The goal is the pressure at which Tb (hcp) has a volume per atom of 28.95 Å³, to within 0.20 Å³. Each run uses PBEsol in VASP. Only 0, 2, 4 and 6 GPa are open to calculation.

At 6 GPa, the result is 25.11 Å³. So far the result is too low. We know that pressure lowers the volume per atom. That points to 4 GPa, which gives 26.17 Å³. A straight line through the last two runs reaches the target near -1.2 GPa. The nearest available setting is 0 GPa, which gives 29.04 Å³. The target is 28.95 Å³, and this result lies within the tolerance. We stop here.